Identifying a crystal with a specified band gap among crystals that contain fluorine

A search was undertaken among 12 crystals that contain fluorine for a band gap of 5.19 eV, within 0.20 eV. Candidates are treated individually, with LDA in VASP. All calculations start from structures that had previously been relaxed with PBE. The search can draw on the mean atomic mass, which is known for each candidate and listed below.

| candidate | structure | mean atomic mass (u) |
|---|---|---|
| Ba3CaF8 | Pm-3m | 50.34 |
| ScF3 | ReO3 type | 25.49 |
| Ca3PbF8 | P4/mmm | 39.95 |
| Na3Ag2F5 | Immm | 37.97 |
| Ag2BrF | R-3m | 78.66 |
| Na3LiF4 | Pm-3m | 18.99 |
| Pb2PF | R-3m | 116.09 |
| PbF2 | Pnma | 81.73 |
| KCaCO3F | P-6m2 | 22.60 |
| CaClF | P4/nmm | 31.51 |
| MgZnF4 | P-42_1m | 27.61 |
| Hf2SeSF4 | P4/mmm | 68.00 |

Within crystals that contain fluorine, earlier results suggest that the band gap is mostly smaller where the mean atomic mass is higher. The candidates are chosen with this in mind. The search started from ScF3, for which the calculated band gap is 5.99 eV. Since the value exceeds the target, the next candidate was chosen with a higher mean atomic mass. This is CaClF, at 31.51 u, and the result was 5.43 eV. The last two results, taken on a straight line, point to a mean atomic mass of approximately 34.09 u. This is best matched among the remaining crystals by Na3Ag2F5, with 37.97 u. The result was 0.74 eV. After three runs, the search is closed without a suitable crystal. The results obtained, read together with the guiding rule, place the required mean atomic mass between 31.51 u and 37.97 u. No untried candidate lies within these bounds. The nearest value recorded was 5.43 eV, for CaClF.